Runs with PBEsol in GPAW 26.7.0 search for the strain along [001] under uniaxial stress that brings the density of MnTeSe (P2_1/c) to 7.48 g/cm³, within 0.01 g/cm³. At -2.4, -1.2, 0, +1.2 and +2.4 % a run is possible, and at no other setting.

Run one: 0 %, giving 7.41 g/cm³. Because stretching a crystal usually lowers its density, a value that is too low calls for a move toward −1.2 %. There the result is 7.48 g/cm³. Here the search ends, since the result is within the tolerance.